# Tuning the ionisation energy of ZnTe (zinc blende) through the thickness of a film with (110) faces

For ZnTe (zinc blende), the thickness of a film with (110) faces is varied until the ionisation energy reaches 5.40 eV within 0.01 eV. Each run is a PBE calculation in GPAW 26.7.0. The data set covers 4.4, 6.6, 8.7 and 10.9 Å and no intermediate settings.

The search opens with a run at 6.6 Å, which gives 5.25 eV.

One run cannot show the direction, and this one came out too low. The next run, at 8.7 Å, gives 5.23 eV.

The wrong way, then. A run on the opposite side, at 4.4 Å, gives 5.40 eV.

Since this lies within the tolerance of the target, no further runs are needed.

For reference, the runs described above appear in the following table in the sequence in which they were performed.

| thickness (Å) | ionisation energy (eV) |
|---|---|
| 6.6 | 5.25 |
| 8.7 | 5.23 |
| 4.4 | 5.40 |